Which of 10 crystals of space group I4/mmm has a longitudinal speed of sound of 6.64 km/s, to within 0.10 km/s? To answer this, the longitudinal speed of sound is calculated candidate by candidate with PET-OMat-S, using UPET 0.3.1.

Values of the mean nearest-neighbour distance from earlier calculations are available for all candidates and are listed below.

| candidate | mean nearest-neighbour distance (Å) |
|---|---|
| Al4Co2AgRu | 2.5001 |
| HfTi2N3 | 2.1119 |
| Zr2HfN3 | 2.2542 |
| AlCuPt2 | 2.6625 |
| VCo2Si2 | 2.3210 |
| Nb3CN2 | 2.1738 |
| Ni2Cu2Ru | 2.4958 |
| CdPb2Te2Se | 2.8888 |
| Hf4CN3 | 2.2681 |
| Cu8Pt | 2.5411 |

For crystals of space group I4/mmm, earlier results indicate that a larger mean nearest-neighbour distance mostly comes with a lower longitudinal speed of sound, so the next candidate is picked accordingly. As the first candidate we take Cu8Pt. Its longitudinal speed of sound comes out at 4.58 km/s. Since the result lies below the target, we turn to a crystal with a smaller mean nearest-neighbour distance, namely Nb3CN2 at 2.1738 Å. It gives 7.67 km/s. By a straight line through the last two results, the target lies near a mean nearest-neighbour distance of 2.2962 Å. VCo2Si2 comes closest among the rest (2.3210 Å) and gives 6.71 km/s. This lies within the tolerance around the target of 6.64 km/s, so this crystal is the one sought, found after three runs.